One candidate at a time, PET-OMAD-S calculations in UPET 0.3.1 are used to find which of 14 crystals of two elements reaches a mean nearest-neighbour distance of 2.74 Å, to within 0.01 Å.

Already available for all candidates is the mean atomic mass:

| candidate | mean atomic mass (u) |
|---|---|
| HfTi3 (Cu3Au type) | 80.5 |
| InCu (R-3m) | 89.2 |
| Te5Se (P1) | 119.5 |
| In7Pt3 (Im-3m) | 138.9 |
| Hg3Sb (Fm-3m) | 180.9 |
| ZnSe (rock salt) | 72.2 |
| Li3Ge (Fm-3m) | 23.4 |
| ZnAu3 (P-6m2) | 164.1 |
| Si4Ge (R-3m) | 37.0 |
| Ti2Pd (I4/mmm) | 67.4 |
| CrMo (CsCl type) | 74.0 |
| Nb3Sb (Pm-3n) | 100.1 |
| Mg2Pt (I4/mcm) | 81.2 |
| TiMo3 (Cmmm) | 83.9 |

For crystals of two elements, a higher mean atomic mass has mostly been found together with a larger mean nearest-neighbour distance in earlier results. The next candidate was selected on this basis.

The first candidate is Te5Se. Its mean nearest-neighbour distance comes out as 2.85 Å.

Above target, hence a candidate with a lower mean atomic mass: InCu (mean atomic mass 89.2 u) gives 2.74 Å.

InCu gives 2.74 Å, which is accepted.